Out of 11 crystals that contain tin, one with a mean nearest-neighbour distance of 1.9431 Å is wanted, within 0.0500 Å. The mean nearest-neighbour distance of each candidate is calculated separately, with optB88-vdW in SIESTA 5.4.2.

Each candidate's mean atomic mass is already available and is shown in the table below.

```
candidate            mean atomic mass (u)
Ti2SnPb3O9 (P4/mmm)                 65.34
SiSn3O8 (R-3)                       42.68
Si3Ge4Sn2C (Cm)                     62.42
ZnSnO2 (Imma)                       54.02
Ba3SnI8 (P3m1)                     128.83
MgGe2SnO5 (P3m1)                    40.92
Ni3Au3Sn2 (Pmm2)                   125.55
Ni2Pd4Ge2Sn (Pm)                    89.67
GaSn (I-4m2)                        94.22
SnPb3I8 (P3m1)                     146.29
BaSr2Sn3O9 (P4/mmm)                 54.18
```

The selection is guided by a trend seen in earlier results for crystals that contain tin: a higher mean atomic mass mostly comes with a larger mean nearest-neighbour distance.

A first calculation for SnPb3I8 gives a mean nearest-neighbour distance of 3.2698 Å.

Since the value is too high, the next choice is SiSn3O8, with a lower mean atomic mass of 42.68 u. The result is 1.9353 Å.

This crystal meets the requirement, and the search ends here.